Which pressure brings the mean nearest-neighbour distance of CoRuSi4 (P4/mmm) to 2.3080 Å, within 0.0030 Å? PBE calculations in GPAW are made at several settings to find out. Runs are available only at 0, 4, 8 and 16 GPa.

The first run, at 4 GPa, gives 2.3244 Å.

So far the value was too high. The next setting, 8 GPa, lies on the side indicated by the fact that pressure usually brings the atoms closer together. Its result was 2.3091 Å.

This lies within the tolerance of the target, so the search ends.